# Determination of the strain along [010] under uniaxial stress that sets the minimum direct gap of Bi2S3 (Pnma)

This section determines the strain along [010] under uniaxial stress for which Bi2S3 (Pnma) has a minimum direct gap of 1.217 eV, with a tolerance of 0.006 eV. The calculations were done with SIESTA at the LDA level. The calculations were performed on structures previously relaxed with PBE+D3(BJ). Settings other than -2, -1, 0, +1 and +2 % cannot be run.

At 0 %, the calculated value is 1.198 eV. The result falls short of the target. A second run at +2 %, needed to establish the direction, yields 1.133 eV. The linear estimate is −0.6 %. The next run is therefore at −1 %, and it gives 1.220 eV. At −1 %, the value of 1.220 eV meets the target. No further runs are needed.

For reference, the runs are tabulated below in the order in which they were carried out.

```
strain (%)  minimum direct gap (eV)
0                             1.198
2                             1.133
−1                            1.220
```